## Finding the pressure that gives SiO2 (P3_121) a chosen volume per atom

Sought: the pressure at which SiO2 (P3_121) has a volume per atom of 10.44 Å³, within 0.10 Å³. Calculations with non-SCC DFTB in DFTB+. Calculations can be run at 0, 2, 4 and 8 GPa and at no other settings.

Run 1 at 0 GPa: 12.30 Å³. Current value: too high. Because pressure lowers the volume per atom, the search moves to 4 GPa and obtains 11.03 Å³.

Right direction, not far enough. Next 8 GPa: 10.39 Å³. The search is complete after three runs, as this result lies within tolerance.